Among 11 crystals of space group P4/mmm, the aim was to find one whose shear modulus is 70 GPa, give or take 4 GPa. Each candidate was calculated in turn with MACE-MPA-0+D3(BJ), using MACE.

From earlier calculations, the formation energy of each candidate is as follows:

```
candidate      formation energy (eV/atom)
Sr2ZrPbO6                           -2.65
K2PtI4                              -1.14
ZrAl2PbO6                           -2.71
KLaHf2O6                            -3.54
Sr2InSbO6                           -2.32
CsBaBr2Cl                           -2.32
BaSr2Ti4PbO12                       -3.15
CeHfO4                              -3.66
BaSrSO                              -2.37
HfTiPb2O6                           -2.62
BaSr2Hf3O9                          -3.62
```

Earlier results for crystals of space group P4/mmm show that those with a higher formation energy mostly have a lower shear modulus, and I used that to guide the choice. For ZrAl2PbO6, the first candidate, the shear modulus came out as 120 GPa. Too high, so I moved to a crystal with a higher formation energy, namely Sr2InSbO6 (-2.32 eV/atom), which gave 67 GPa. This crystal fits the target, so no further candidates needed checking.